Using PBE in CP2K, we search for the biaxial strain in the (0001) plane at which the mean nearest-neighbour distance of AlInAs2 (R3m) lies within 0.002 Å of 2.541 Å. Runs are available only at -2.4, -1.2, 0, +1.2 and +2.4 %, and no intermediate settings may be used.

At 0 %, the starting point, the result is 2.531 Å.
So far the value is too low. Since stretching a crystal usually moves its atoms apart, the next setting should lie on the side that corrects this, and we therefore try +2.4 %, which gives 2.552 Å.
A linear estimate from the last two points puts the target at roughly +1.1 %, so the next run is at +1.2 %, the nearest setting we can use. It yields 2.541 Å.
This falls within the tolerance, and with it the search ends after three runs in all.